# Which of the crystals of space group Pm that contain sulfur has the wanted minimum direct gap

10 crystals of space group Pm that contain sulfur. Looking for a minimum direct gap of 2.035 eV (within 0.100 eV). One calculation per candidate, HSE06@PBE in GPAW. Note on geometry. Relaxed earlier with PBEsol, a different method.

Table of candidates with their known mean atomic mass:

| candidate | mean atomic mass (u) |
|---|---|
| Zn3CdSO3 | 48.6 |
| Mg3CdHgSe4S | 73.4 |
| Mg2Zn2Te3S | 74.3 |
| Zn4SeS3 | 54.6 |
| BaPbC2S2N2Cl2 | 53.2 |
| Cd2SeSO6 | 43.2 |
| Mg2ZnCdS4 | 44.3 |
| MgZnCd2S4 | 55.3 |
| Mg6Te3Se2S | 59.9 |
| Zn4Te2SeS | 78.5 |

We pick using a trend seen before in crystals of space group Pm that contain sulfur. Those with a higher mean atomic mass mostly have a smaller minimum direct gap. The trend is not assumed beyond crystals of space group Pm that contain sulfur.

First candidate: BaPbC2S2N2Cl2. Minimum direct gap: 3.988 eV.

Too high. Next comes Zn4Te2SeS, whose mean atomic mass is higher at 78.5 u. Its result is 1.242 eV.

Linear estimate for mean atomic mass: 71.2 u. Mg3CdHgSe4S is closest among those left, with 73.4 u. Value 1.550 eV.

This is below the target, so a crystal with a lower mean atomic mass is next: Mg6Te3Se2S, with 59.9 u. It gives 2.771 eV.

Result: none. Wanted a crystal with a mean atomic mass between 59.9 u and 73.4 u. This follows from the results so far and the rule that guided the search. No remaining candidate has a value there. Mg3CdHgSe4S was nearest, at 1.550 eV.